This search targets a density of 5.968 g/cm³ (within 0.004 g/cm³) for ZrHfTi2O8 (Cmm2) by varying the strain along [100] under uniaxial stress. All runs use PBEsol in the unnamed code. I could only run calculations at -1, -0.5, 0, +0.5 and +1 %, so the answer is restricted to these settings.

My first run, at +0.5 %, gives 5.945 g/cm³. At this point my result was too low. It is known that stretching a crystal usually lowers its density, so the next setting I chose was -0.5 %, and it yielded 5.989 g/cm³.

The last two runs, joined by a straight line, put the target at roughly -0.02 %. At 0 %, the nearest available setting, I find 5.968 g/cm³. The result agrees with 5.968 g/cm³ within the tolerance, which concluded the search. In total I made three runs.